Tuning the density of BaZrO3 (cubic perovskite) through the strain along [001] under uniaxial stress

This search concerns BaZrO3 (cubic perovskite). We want its density to come to 6.28 g/cm³, within 0.01 g/cm³, by choosing the strain along [001] under uniaxial stress. Each setting is calculated with PET-MAD-S 1.6+D3(BJ) in UPET 0.3.1. The runs are limited to -2, -1, 0, +1 and +2 %.

We begin with 0 %. This gives 6.24 g/cm³. Our value is too low. It is known that stretching a crystal usually lowers its density. This points to -2 % as the next setting. With -2 %, the value is 6.32 g/cm³.

The last two runs give a linear estimate of about -1.0 %. The nearest available setting is -1 %. There we get 6.28 g/cm³. The value lies within the tolerance. We stop after three runs.